**Tuning the volume per atom of In2O3 (R-3c) by share of In replaced by Al**

Target: a volume per atom of 11.1 Å³ for In2O3 (R-3c), within 0.3 Å³. Variable: share of In replaced by Al. Method: MACE-MPA-0 in MACE. Only the following settings are available: 0, 25, 50, 75 and 100 %.

The search begins at 100 %, with a result of 8.7 Å³. A value that is too low at an end setting leaves one direction open. The search takes that direction. 75 % gives 9.7 Å³.

A straight line through the last two runs reaches the target at about 40 %. The nearest available setting is 50 %. It gives 10.6 Å³. The last two runs define a straight line. It hits the target near 36 %. The run at 25 %, the nearest setting, gives 11.9 Å³. The search ends without a match. The target 11.1 Å³ falls between the results for 25 % and 50 %, two neighbouring settings. Neither lies within the tolerance. 50 % comes closest, at 10.6 Å³. Linear interpolation puts the target near 40 %.